Which of 12 crystals of three elements has an effective hole mass of 1.49 mₑ, within 0.05 mₑ? We compute the effective hole mass one candidate at a time with r2SCAN+rVV10 in VASP. Relaxation of the structures was done earlier with PBEsol. The table lists the minimum direct gap of each candidate, taken from earlier calculations.

| candidate | structure | minimum direct gap (eV) |
|---|---|---|
| ScNbO4 | I-4m2 | 2.78 |
| GaInO3 | P6_3/mmc | 2.37 |
| YGaN2 | R-3m | 2.47 |
| ZrSiC2 | R3m | 1.27 |
| AlGa5As6 | P3m1 | 1.03 |
| Au2GeS3 | Cc | 0.37 |
| ZrSO | P2_13 | 3.50 |
| Tl2IBr | P4/mmm | 1.80 |
| Y2Sc5N7 | C2/m | 1.00 |
| LuTaO4 | I4_1/amd | 4.85 |
| SiTeO4 | Cmmm | 0.99 |
| SrWS4 | I4_1/a | 1.39 |

For crystals of three elements, earlier results mostly pair a larger minimum direct gap with a larger effective hole mass, and this guides the search.

For Y2Sc5N7, the first candidate, the result is 0.35 mₑ.

Below the target, hence ZrSO next, whose minimum direct gap of 3.50 eV is larger. Result: 0.65 mₑ.

Since the value is too low, we pick LuTaO4 with its larger minimum direct gap (4.85 eV) and obtain 1.48 mₑ.

This lies close enough to the target of 1.49 mₑ, which makes this crystal the answer.